**Locating a target minimum direct gap among crystals that contain boron**

To find a crystal among 9 crystals that contain boron whose minimum direct gap is 3.61 eV, within 0.10 eV, we run HSE06@PBE calculations in GPAW for one candidate at a time. Before these calculations, all structures were relaxed with r2SCAN.

For each candidate, the mean atomic mass is known in advance, as listed here.

| candidate | structure | mean atomic mass (u) |
|---|---|---|
| Al3BAs2P2 | Pm | 37.94 |
| AlB2N3 | Cc | 15.10 |
| GaBAsP | R3m | 46.61 |
| B2AsP | Pm | 31.88 |
| In5BN6 | R3 | 55.75 |
| Na3BN2 | P2_1/c | 17.97 |
| B3Sb2As | Imm2 | 58.48 |
| Ga7BP8 | Pm | 46.67 |
| Ga7BAs8 | Pm | 68.64 |

Earlier results help here. Among crystals that contain boron, those whose mean atomic mass is higher mostly have a minimum direct gap that is smaller, and this guides the choice.

A first calculation for In5BN6 yields a minimum direct gap of 1.07 eV. This is too low, so we turn to a crystal with a lower mean atomic mass: Na3BN2, with 17.97 u. It gives 3.04 eV. The value lies below the target, so the next candidate should have a lower mean atomic mass. We choose AlB2N3 (15.10 u) and obtain 4.82 eV. Here the search comes to an end without success. According to the guiding rule and the values computed so far, the wanted crystal should have a mean atomic mass from 15.10 u to 17.97 u, but no untried candidate lies in that range. The nearest result was that of Na3BN2, 3.04 eV.